**Finding a crystal with a set maximum atomic spin moment among crystals that contain mercury**

Of 8 crystals that contain mercury, we looked for one with a maximum atomic spin moment of 3.20 μB to within 0.09 μB, calculating the maximum atomic spin moment with PBE in Quantum ESPRESSO 7.5 for one candidate at a time.

Earlier calculations had given the volume per atom for every candidate, as listed below.

| candidate | structure | volume per atom (Å³) |
|---|---|---|
| MgVHg6 | P-6m2 | 21.955 |
| MnHg | CsCl type | 18.028 |
| Al3Ni12Hg | P4/mmm | 11.813 |
| Fe3HgC | Pm-3m | 12.098 |
| CoCuHg2 | P4/mmm | 16.255 |
| Mn2Hg2Te3Se | P3m1 | 29.042 |
| CuHg2Ru | P4/mmm | 16.948 |
| Mn2Hg2N | Cmmm | 18.025 |

We relied on a trend seen earlier for crystals that contain mercury, where those with a larger volume per atom mostly also had a larger maximum atomic spin moment. First, CoCuHg2 was calculated and gave 1.50 μB. The result was below the target, so MgVHg6 came next, at a larger volume per atom of 21.955 Å³. It gave 2.86 μB. To bring the value up, we picked Mn2Hg2Te3Se, with a larger volume per atom of 29.042 Å³, and obtained 3.13 μB. It met the target of 3.20 μB, so no further crystals were examined.